# Screening crystals of space group Cm by band gap

Which of 11 crystals of space group Cm has a band gap of 2.6 eV, within 0.1 eV? We answer this by calculating the band gap with PBEsol in Quantum ESPRESSO 7.5, one candidate after the other. We start from the formation energy of the candidates, taken from earlier calculations and collected in the table below.

| candidate | formation energy (eV/atom) |
|---|---|
| CsGeI2Br | -1.10 |
| Al4Ga2AsP5 | -0.50 |
| Sc4In3N7 | -1.10 |
| Cs6ZnSnSe6 | -1.03 |
| ZnCdSi2O6 | -2.05 |
| In5Ag3Au2Bi2 | 0.01 |
| ScAl2GaInN5 | -1.02 |
| NbV2RuO8 | -2.14 |
| Sc2HfSiO7 | -3.37 |
| HfSnO4 | -2.59 |
| In6SbAs3P2 | -0.16 |

For crystals of space group Cm, earlier results suggest that the band gap is mostly smaller when the formation energy is higher. The choice of candidates follows this trend.

1. For the first candidate, ScAl2GaInN5, the calculation gives 2.1 eV.
2. The result is below the target. We move to a crystal with a lower formation energy, CsGeI2Br at -1.10 eV/atom, and obtain 0.7 eV.
3. The result for CsGeI2Br moved away from the target, against the rule of thumb, so the formation energy is not all that counts. The search goes on. Since the value is too low, we pick HfSnO4, whose formation energy is lower at -2.59 eV/atom. The calculation gives 2.6 eV.

Since this matches 2.6 eV within the tolerance, the search ends with this crystal.